Among 14 crystals that contain tin, we look for a transverse speed of sound of 1.753 km/s, within 0.060 km/s. Calculations with PET-OMat-S in UPET test the candidates one after another. For every candidate, the mean atomic mass is known in advance:

```
candidate                  mean atomic mass (u)
GaCu6Sn (P-6m2)                            71.2
CoSnN2 (P3m1)                              51.4
CdSnPbSe3 (Cm)                            112.5
Ag2SnPbS4 (C2/m)                           83.7
VCoSn (half-Heusler)                       76.2
MgSnSe3 (R-3)                              76.0
FeCu5Sn6 (R-3)                             90.5
CdSnAs2 (R-3m)                             95.2
V2GeSn (Pmmm)                              73.3
GaCu4Ag2Sn (Amm2)                          82.3
Co2NiAuSn4 (P2/m)                         106.0
Si5Ge6Sn (P3m1)                            57.9
BaSnO3 (cubic perovskite)                  60.8
VGaSnC (P3m1)                              62.8
```

Earlier results for crystals that contain tin show a trend. Those with a higher mean atomic mass mostly have a lower transverse speed of sound. This guides the choice.

The first candidate is Ag2SnPbS4. Its transverse speed of sound comes out at 1.627 km/s.

The value is below the target. Next is VCoSn, with a lower mean atomic mass of 76.2 u. It gives 2.422 km/s.

Draw a straight line through the last two results. It reaches the target near a mean atomic mass of 82.5 u. The closest remaining candidate is GaCu4Ag2Sn (82.3 u), which gives 1.785 km/s.

This is within the tolerance. It is the crystal we were looking for.